Which of 8 crystals that contain magnesium has an effective hole mass of 0.754 mₑ, within 0.020 mₑ? The effective hole mass is calculated with EV93 in VASP, one candidate at a time. The crystal structures were relaxed beforehand with r2SCAN.

The table lists the minimum direct gap of each candidate, as obtained in earlier calculations.

```
candidate    structure  minimum direct gap (eV)
MgGa2Se4         I-42m                      1.8
MgSnPbS3          P3m1                      0.9
Mg2CdSeS2       Cmc2_1                      3.1
MgCdSnS3          P3m1                      1.6
Mg2GaIn3O8        R-3m                      2.6
MgCd4Te3Se2        R3m                      0.9
MgGeSnS3          P3m1                      0.7
MgHgTe2          I-42d                      1.2
```

Among crystals that contain magnesium, those with a larger minimum direct gap have mostly had a larger effective hole mass in earlier results, and the choice of candidates follows this.

The search starts with MgSnPbS3, whose effective hole mass comes out as 0.265 mₑ.

The result is too low, so MgGa2Se4 follows, with a larger minimum direct gap of 1.8 eV. It yields 0.745 mₑ.

The value falls inside the tolerance, so the search stops with this crystal.